## Screening of crystals that contain gallium for a target mean nearest-neighbour distance

We searched 12 crystals that contain gallium for a crystal whose mean nearest-neighbour distance equals 2.181 Å to within 0.020 Å, calculating one candidate at a time with r2SCAN+rVV10+SOC in the unnamed code. The mean atomic mass was already known for every candidate and is listed below.

```
candidate   structure  mean atomic mass (u)
GaCuTe2         I-42d                 97.12
AlGa2N3          Imm2                 34.74
Ga2Cu2TeS3         C2                 61.29
Mg2GaAuS4       I-42m                 55.44
Ga3InS4          P3m1                 56.53
KMg2GaS4        I-42m                 35.71
GaInAg2        P4/mmm                100.07
GaInSb2         P-4m2                107.02
GaInAs2         P-4m2                 83.60
Mg2GaAgS4       I-42m                 44.31
YSc2Ga2N5        Imm2                 38.83
GaCuTeS            Cc                 73.23
```

For crystals that contain gallium, previous results indicated that a higher mean atomic mass was mostly accompanied by a larger mean nearest-neighbour distance. This trend was used to choose the next candidate. The initial candidate, GaInAs2, gave a mean nearest-neighbour distance of 2.507 Å. The value was above the target. A crystal with a lower mean atomic mass, Mg2GaAuS4 at 55.44 u, was calculated next and yielded 2.346 Å. The next candidate, YSc2Ga2N5, was chosen for its lower mean atomic mass of 38.83 u, because the previous value was too high. It gave 2.174 Å. This matched the target of 2.181 Å within the tolerance, so this crystal was the one being looked for.